## Searching over the biaxial strain in the (001) plane for a chosen minimum optical phonon frequency of SiO2 (rutile)

At what biaxial strain in the (001) plane does SiO2 (rutile) get a minimum optical phonon frequency of 221.57 cm⁻¹, within 0.60 cm⁻¹? Calculations with PBEsol in VASP answer that. Keep in mind that calculations could only be done for 0, +0.75, +1.5 and +2.25 %.

A first run at 0 % yields 216.67 cm⁻¹.

With the first run at the end of the range already too low, the search could only move one way. Running +0.75 % gave 219.71 cm⁻¹.

Linearly, the last two runs point to about +1.21 %. I used +1.5 %, the nearest setting, and got 222.65 cm⁻¹.

In the end no available setting works. The target, 221.57 cm⁻¹, lies between the results of the neighbouring settings +0.75 % and +1.5 %, and both fall outside the tolerance. +1.5 % is closest, at 222.65 cm⁻¹, and a straight-line estimate between the two puts the target near +1.22 %.